**Searching crystals of space group Pmmm for a given transverse speed of sound**

The candidates are 10 crystals of space group Pmmm. The goal is a transverse speed of sound of 3.26 km/s, within 0.10 km/s. Each candidate is calculated separately with r2SCAN in the unnamed plane-wave code. For each candidate, the mean nearest-neighbour distance is already known from earlier calculations. The table shows these values.

\begin{tabular}{lr}
\hline
candidate & mean nearest-neighbour distance (Å) \\
\hline
MnInNiRh & 2.6761 \\
HfVSi2 & 2.6200 \\
Al4NiIr2Ru & 2.5512 \\
TiVSi2 & 2.5453 \\
MnGaNiRh & 2.5570 \\
Ta3AgPtW3 & 2.7721 \\
VNi4Mo & 2.4940 \\
Sc3GaN4 & 2.1958 \\
Sc2AlInN4 & 2.1592 \\
MnAlNiRh & 2.5388 \\
\hline
\end{tabular}

Earlier results for crystals of space group Pmmm show that those with a larger mean nearest-neighbour distance mostly have a lower transverse speed of sound. This guides the choice of candidates.

The first calculation is for Sc2AlInN4. The transverse speed of sound is 5.26 km/s.

Since the value is too high, the next crystal needs a larger mean nearest-neighbour distance. VNi4Mo has a mean nearest-neighbour distance of 2.4940 Å. Its calculated value is 3.27 km/s.

This crystal meets the tolerance. The search among candidates is complete.